We look for the share of Ag replaced by Li that brings the lattice parameter a of AgCl (rock salt) to 5.39 Å, allowing a tolerance of 0.02 Å. The calculations use PBEsol in VASP. Since calculations could be done at 0, 25, 50, 75 and 100 % only, the question must be answered among these values.

We begin at 75 % and obtain 5.24 Å. The result lies below the target, and the direction is not yet known, so we add a run at 25 %. It gives 5.40 Å. The result is therefore acceptable and no further runs are needed.